## Search over pressure for the change in volume per atom of GePb5C4 (R3m)

The question is which pressure brings the change in volume per atom of GePb5C4 (R3m) to -1.4 %, within 0.1 %. It is answered with MACE-MPA-0 in MACE 0.3.16. Values are available at 0.5, 1, 1.5 and 2 GPa. Other settings have no entries.

The first run, at 1.5 GPa, gives -2.1 %. This is below the target, and the direction is not yet known. The next run is at 2 GPa and gives -2.7 %.

A straight line through the last two runs reaches the target at about 0.92 GPa. The nearest available setting is 1 GPa. It gives -1.4 %. The result is within the tolerance, so no further run is needed.